For MgO (rock salt), we look for the thickness of a film with (001) faces that brings the band gap to 3.684 eV, within 0.020 eV. Each setting is calculated with LDA, using CP2K. Possible runs are restricted to the settings 4.2, 6.2, 8.3 and 10.4 Å.

The first run, at 8.3 Å, gives 3.932 eV.

That is higher than wanted, but from one run the direction is unclear. A run at 10.4 Å gives 3.991 eV.

That moved away from the target. Going the other way, to 6.2 Å, gives 3.813 eV.

The last step went the right way but not far enough, so the next run is at 4.2 Å, further on. It gives 3.676 eV.

That is close enough to the target 3.684 eV, and the search ends after four runs.